### Which of the crystals of space group Pm has the wanted minimum direct gap

We have 12 crystals of space group Pm. We want one whose minimum direct gap is 3.283 eV, give or take 0.100 eV. Candidates are calculated one by one with PBE0@PBE in GPAW. The structures were relaxed beforehand with PBEsol. We start from the mean atomic mass, which is known for all candidates:

| candidate | mean atomic mass (u) |
|---|---|
| Al2GaInSb4 | 90.69 |
| MgZn3S4 | 43.59 |
| MgZn3O4 | 35.56 |
| K2TaNbO6 | 44.80 |
| Al3GaO6 | 24.67 |
| MgZn3Te4 | 91.36 |
| CdPbSe2O6 | 57.35 |
| MgZn3Se4 | 67.04 |
| La8Se3N4O3 | 80.68 |
| TaNbSb2O10 | 48.38 |
| CsLiH2O2 | 28.98 |
| Al5GaN6 | 24.06 |

Earlier results for crystals of space group Pm show a pattern. Those with a higher mean atomic mass mostly have a smaller minimum direct gap. This guides our choice. Start with CsLiH2O2. The calculated minimum direct gap is 5.509 eV. Too high. The next candidate should have a higher mean atomic mass. We take MgZn3Se4 (67.04 u), which gives 3.305 eV. MgZn3Se4 meets the target with 3.305 eV. The search took two runs.